For BN (zinc blende), the aim is to find the biaxial strain in the (111) plane at which the in-plane stress comes to -21.68 GPa, within 2.00 GPa, using PET-OMat-S calculations in UPET 0.3.1. Only the settings -2, -1, +1 and +2 % were available for the runs.

With +1 % as the first setting, the result is 9.52 GPa.

It is known that more stretching needs more tensile stress. With the present value too high, the next run therefore uses -2 %, which yields -21.85 GPa.

Here the tolerance is met, and the search stops after two runs in total.

Between the runs, interpolation places exactly -21.68 GPa at about -1.98 %.